### A screen of crystals that contain gold for a target transverse speed of sound

This entry searches 11 crystals that contain gold for a transverse speed of sound of 2.362 km/s. A deviation of 0.050 km/s is accepted. Each candidate is calculated in turn with r2SCAN in VASP. The candidates and their known mean atomic masses are listed below.

| candidate | mean atomic mass (u) |
|---|---|
| Au7W (Fm-3m) | 195 |
| MgAu (CsCl type) | 111 |
| Sc2Au2GeSn (P-4m2) | 113 |
| AuPd3 (Cmmm) | 129 |
| Au2Pb (cubic Laves) | 200 |
| YAu (CsCl type) | 143 |
| AuPd2Sn (P4/mmm) | 132 |
| LaAu3 (P4/mmm) | 182 |
| NiAu2Sn (P4/mmm) | 143 |
| ScAuSn (half-Heusler) | 120 |
| In3AuSb2Te2 (P-4m2) | 130 |

Among crystals that contain gold, a higher mean atomic mass mostly goes with a lower transverse speed of sound. This rule comes from earlier results. It is used to pick the next candidate.

Candidate one is AuPd2Sn. The calculated value is 1.616 km/s.

A result that is too low calls for a lower mean atomic mass. The candidate Sc2Au2GeSn has 113 u. It yields 2.359 km/s.

This crystal meets the target of 2.362 km/s. The search ends here.